For CdPb4Te5 (C2/m), which pressure gives a mean nearest-neighbour distance of 3.09 Å, within 0.01 Å? Each run is a PET-OMat-S calculation in UPET 0.3.1. Only the following settings are available: 0, 1.5, 3, 4.5 and 6 GPa.

At 0 GPa, the first run gives 3.18 Å. Because pressure usually brings the atoms closer together and the current value is too high, the next setting to try is 3 GPa. This yields 3.12 Å. The last two runs define a straight line. It hits the target near 4.5 GPa. The run at 4.5 GPa, the nearest setting, gives 3.09 Å. The result is close enough to the target 3.09 Å. No further run is needed.